To find which of 13 crystals with the rock-salt structure reaches a band gap of 3.423 eV within 0.300 eV, the candidates are calculated one after another with Quantum ESPRESSO at the HSE06 level. The crystal structures used here had previously been relaxed with PBE.

Listed below is the known mean atomic mass of each candidate crystal.

```
candidate  mean atomic mass (u)
SrS                       59.84
LuN                       94.49
YN                        51.46
NaBr                      51.45
BaO                       76.66
ScN                       29.48
LiBr                      43.42
KH                        20.05
NaH                       12.00
LiF                       12.97
AlN                       20.49
NaF                       20.99
MgO                       20.15
```

The choice of candidates was guided by earlier results for crystals with the rock-salt structure, in which a higher mean atomic mass is mostly accompanied by a smaller band gap.

The first calculation, for MgO, returns 6.235 eV. Because the last value is too high, NaBr is chosen next for its higher mean atomic mass of 51.45 u, yielding 5.198 eV. Too high a result leads next to SrS, whose mean atomic mass of 59.84 u is higher, and the calculation gives 3.479 eV. This crystal is therefore the one that was sought, and the search ended there.